The question is which of 8 crystals of space group Im-3m that contain molybdenum has a density of states near the Fermi level of 0.583 states/eV per atom, within 0.010 states/eV per atom. The density of states near the Fermi level is calculated for one candidate at a time with PBE in VASP 6.6.1.

From earlier calculations, the volume per atom of the candidates is as follows.

\begin{tabular}{lr}
\hline
candidate & volume per atom (Å³) \\
\hline
TiMo7 & 15.723 \\
FeMo7 & 15.293 \\
WMo7 & 15.789 \\
Au7Mo & 18.101 \\
NbMo7 & 16.035 \\
Fe5Mo3 & 13.034 \\
AgMo7 & 15.931 \\
W3Mo5 & 15.938 \\
\hline
\end{tabular}

Among crystals of space group Im-3m that contain molybdenum, a larger volume per atom has mostly gone with a lower density of states near the Fermi level in earlier results, and the choice is made accordingly.

1. AgMo7 is calculated first and gives 0.899 states/eV per atom.
2. The result exceeds the target. The next candidate is therefore Au7Mo, whose volume per atom is larger at 18.101 Å³. Its result is 0.442 states/eV per atom.
3. Too low a result calls for a smaller volume per atom. The candidate NbMo7, at 16.035 Å³, gives 0.578 states/eV per atom.

With this result the search among the crystals is complete, after three runs.